Calculations with PBE in GPAW are made, one candidate after another, to find which of 11 crystals that contain tantalum reaches an effective hole mass of 1.9 mₑ within 0.1 mₑ.

Listed below is the minimum direct gap of each candidate, as found in earlier calculations.

| candidate | structure | minimum direct gap (eV) |
|---|---|---|
| Li3TaTe4O12 | P1 | 3.126 |
| Lu2TaNbO8 | P2 | 3.730 |
| Y2ScTaO7 | Cmmm | 3.230 |
| ScTaO4 | I4_1md | 3.437 |
| Li2TaNbO6 | C2 | 3.708 |
| ScTaO4 | P-4m2 | 2.890 |
| YTaO4 | P-4m2 | 2.800 |
| TaGaC2 | R3m | 1.570 |
| MgTa2SnO8 | Amm2 | 2.378 |
| YTaO4 | P2_1 | 3.417 |
| Ca2TaAlO6 | P4/mmm | 2.318 |

The choice follows a trend seen in earlier results for crystals that contain tantalum, in which a larger minimum direct gap mostly goes with a larger effective hole mass.

For Y2ScTaO7, the first candidate, the calculation yields 1.6 mₑ. Since the value is too low, Lu2TaNbO8 is calculated next, its minimum direct gap (3.730 eV) being larger. The result is 2.0 mₑ. Its value lies within the tolerance, and this crystal is accordingly the one that was sought. The search required two runs.